This search asks which of 15 films that contain chromium reaches a surface energy of 0.448 J/m², within 0.090 J/m². The surface energy is computed for a single candidate at each step, with PET-OMat-S in UPET.

Earlier work has given us the mean nearest-neighbour distance for all candidates, shown in the following table.

\begin{tabular}{lrrr}
\hline
candidate & crystal structure & film & mean nearest-neighbour distance (Å) \\
\hline
ZrHfCrN3(110) & I4mm & 4.5 Å & 2.12 \\
Ti3CrCN3(010) & Cm & 7.5 Å & 1.98 \\
CrTe(11-20) & NiAs type & 8.2 Å & 2.76 \\
TiCrS2(10-10) & P-3m1 & 5.9 Å & 2.41 \\
CrSnO4(100) & Cmmm & 13.0 Å & 1.94 \\
CrAs(010) & Pnma & 5.4 Å & 2.44 \\
CrFeB2(010) & Pmc2\_1 & 4.1 Å & 1.89 \\
CrMo(010) & Cmmm & 8.5 Å & 2.51 \\
CsCrS2(11-20) & R-3m & 5.5 Å & 2.61 \\
Hf2CrCN2(11-20) & P3m1 & 7.9 Å & 2.05 \\
Nb2CrWN2(110) & P4mm & 6.5 Å & 2.07 \\
CrO2(100) & P4\_2/mnm & 11.0 Å & 1.88 \\
Cr2AsP(100) & Pmn2\_1 & 6.2 Å & 2.36 \\
CrSn2(0001) & P6\_222 & 5.0 Å & 2.85 \\
CrWMo2N4(11-20) & P-3m1 & 5.6 Å & 2.02 \\
\hline
\end{tabular}

In earlier results for films that contain chromium, mean nearest-neighbour distance and surface energy mostly move in opposite directions: a larger mean nearest-neighbour distance tends to mean a lower surface energy. The first candidate is CrWMo2N4(11-20), with a surface energy of 1.912 J/m². We need to come down, so we try a larger mean nearest-neighbour distance: CrMo(010) at 2.51 Å, which gives 2.693 J/m². The rule of thumb does not hold for CrMo(010), whose result moved away from the target. Other factors besides the mean nearest-neighbour distance matter, so we carry on. We need to come down, so we try a larger mean nearest-neighbour distance: CrSn2(0001) at 2.85 Å, which gives 0.371 J/m². With this result within the tolerance, we have found our crystal after three runs in total.